Find the biaxial strain in the (001) plane for which the mean nearest-neighbour distance of Si (diamond) is 2.341 Å, to within 0.002 Å. The mean nearest-neighbour distance comes from PBEsol calculations in Quantum ESPRESSO. The available settings are -3.6, -2.4, -1.2 and 0 %. There are no runs at any other setting.

At -2.4 %, the result is 2.330 Å. The value so far is too low. Since stretching a crystal usually moves its atoms apart, the next setting to try is 0 %, on the side that this points to. It gives 2.352 Å. Draw a straight line through the last two points: it hits the target near -1.2 %. We take -1.2 %, the closest setting, and get 2.341 Å. This lies within the tolerance of the target, and the search is done.